This run series determines the strain along [100] under uniaxial stress at which the transverse strain of AlIn6As7 (Cm) reaches -0.627 %, within 0.060 %. Each run is a MACE-MPA-0 calculation in MACE 0.3.16. The available settings are limited to -1.6, -0.8, +0.8 and +1.6 %.

A first calculation is made at -0.8 %. It returns 0.308 %.

The current value is too high. It is known that a crystal that is stretched in one direction usually shrinks across it. The search therefore moves to +1.6 %, which gives -0.615 %.

This value lies within the tolerance. The search is complete after two runs.